The question is which of 14 crystals that contain ruthenium has a formation energy of -0.195 eV/atom, within 0.040 eV/atom. We calculate the formation energy one candidate at a time with r2SCAN in VASP. Each candidate's mean atomic mass is known beforehand and is listed here.

\begin{tabular}{lrr}
\hline
candidate & structure & mean atomic mass (u) \\
\hline
Ni2RuSi6 & P-3m1 & 43.00 \\
TaCo3Ru3W & P4mm & 105.60 \\
Ni2PtRuSi4 & Pm & 65.73 \\
Al4CuRu & P4/mmm & 45.42 \\
NbRuSb & half-Heusler & 105.25 \\
CoRu3 & Pmm2 & 90.54 \\
RuAs2 & Pnnm & 83.64 \\
Ru4SiPb3 & R3 & 131.75 \\
Nb3Ru3Si2GeSn & Pm & 82.94 \\
TaRu & CsCl type & 141.01 \\
Ir3RuSi3Ge & R3 & 104.33 \\
TiRu & Imma & 74.47 \\
Al4NiRhRu2 & Pmm2 & 58.96 \\
Ru3WO8 & P2/m & 51.25 \\
\hline
\end{tabular}

Earlier results for crystals that contain ruthenium show that a higher mean atomic mass mostly goes with a higher formation energy. We use that to guide the choice.

We start with NbRuSb. Its formation energy is -0.535 eV/atom.

Below target, so on to Ru4SiPb3, where the mean atomic mass is higher (131.75 u). It gives 0.306 eV/atom.

A straight line through the last two results puts the target at a mean atomic mass of about 115.96 u. Of the crystals left, TaCo3Ru3W comes nearest, at 105.60 u, and it gives -0.011 eV/atom.

Summary of where the search ended: after three runs, the results and the guiding rule point to a mean atomic mass between 105.25 u and 105.60 u. None of the candidates we have not yet tried sits in that window. For reference, the nearest value we found was -0.011 eV/atom, for TaCo3Ru3W.